For Pd2TeSeS2 (single layer), the biaxial strain in its plane is sought at which the minimum direct gap comes to 1.422 eV within 0.005 eV. The runs use PBEsol in Quantum ESPRESSO. Before these calculations, the structures had been relaxed with PBE. Calculations are available only at the following settings: -1, 0, +1 and +2 %.

Starting at 0 %, the value comes out as 1.490 eV. The result lies above the target, and one run cannot show which way to move. The run at +2 % gives 1.421 eV. The target of 1.422 eV is thus met within the tolerance, and the search stops here. Interpolation between the runs places exactly 1.422 eV at about +1.97 %.